We look for a crystal among 8 crystals of space group Amm2 with a mean nearest-neighbour distance of 2.532 Å. A deviation of up to 0.030 Å is accepted. Each candidate is calculated separately with VASP 6.6.1 at the LDA level. Each candidate comes with a known mean atomic mass, shown here.

```
candidate    mean atomic mass (u)
In3Ag2Au                      126
TaNbAg2O6                      59
AlIn3Sb4                      107
ZrTiPb2O6                      65
ZrSiGe2                        66
Zr2NbRu3Si3                    74
HfTiOs2As2                    126
KZr2AlO6                       34
```

For crystals of space group Amm2, earlier results link mean atomic mass and mean nearest-neighbour distance. A higher mean atomic mass usually means a larger mean nearest-neighbour distance. The choice follows that link.

The first candidate is In3Ag2Au. Its mean nearest-neighbour distance comes out as 2.849 Å. The result is above the target. The next candidate should have a lower mean atomic mass. We take AlIn3Sb4, whose mean atomic mass is 107 u, and get 2.725 Å. From a linear estimate, the target sits at a mean atomic mass of about 77 u. Zr2NbRu3Si3 (74 u) is the closest candidate left. We get 2.527 Å. This crystal meets the target of 2.532 Å within the tolerance. We stop here, after three runs.